This section shows how to search a set of 12 crystals of space group P-43m for a band gap of 1.191 eV, within 0.070 eV. The band gap of each candidate is calculated in turn with PBE in VASP. Before we begin, it is helpful to see the formation energy of each candidate. The values in the table come from earlier calculations.

\begin{tabular}{lr}
\hline
candidate & formation energy (eV/atom) \\
\hline
Ga4AsP3 & -0.3974 \\
V4Co4SiSn3 & -0.2179 \\
Si3SnC4 & 0.0822 \\
Ca3ZnO4 & -2.4157 \\
TaSi3Ge4 & 0.4189 \\
Ge7C & 0.3032 \\
Cd3HgTe4 & -0.3818 \\
K4SeS4 & -0.6801 \\
Mg3Cu3Sb4 & -0.0229 \\
NaTiCu3Se4 & -0.6924 \\
Co4Cu5Si3 & 0.1620 \\
Mg3Cu3Bi4 & 0.1281 \\
\hline
\end{tabular}

For crystals of space group P-43m, earlier results suggest a simple rule: where the formation energy is higher, the band gap is mostly smaller. We let this rule guide the search.

We begin with Ca3ZnO4. Its band gap comes out as 2.451 eV.

The result exceeds the target. Following the rule of thumb, we move to a higher formation energy and calculate NaTiCu3Se4, whose formation energy is -0.6924 eV/atom. The result is 1.357 eV.

From a straight line through the last two results we estimate a formation energy of about -0.4309 eV/atom. The best match among the remaining crystals is Ga4AsP3 (-0.3974 eV/atom), for which we find 1.159 eV.

This crystal therefore meets the target of 1.191 eV, and the search is complete. It took three runs.